The task is to pick from 13 crystals that contain indium the one whose longitudinal speed of sound is 4.9 km/s, to within 0.1 km/s. Each candidate in turn is calculated with r2SCAN, using VASP.

The mean atomic mass of every candidate is known in advance. It is listed below.

```
candidate	mean atomic mass (u)
In2CdSe4 (I-4)	94
In2AsP (P4/mmm)	84
Sc3InO (Pm-3m)	53
Al2InBiAs2 (P3m1)	88
GaIn3N4 (Cm)	59
In2AgAsSe2 (I-4m2)	95
GaIn5As6 (P31m)	91
In2AsP (Pmm2)	84
InAu2 (I4/mmm)	170
AlIn3SbP3 (Amm2)	73
In2CuBiSe2 (I-4m2)	110
Ga2InSbP2 (P3m1)	73
AlGaIn2Sb4 (Pmm2)	102
```

Earlier results on crystals that contain indium show mean atomic mass and longitudinal speed of sound moving in opposite directions in most cases. So a higher mean atomic mass points to a lower longitudinal speed of sound.

We start with In2CuBiSe2, which gives 3.4 km/s. The result falls short of the target, so a lower mean atomic mass is needed. AlIn3SbP3 has 73 u and gives 4.9 km/s. This is the crystal we looked for.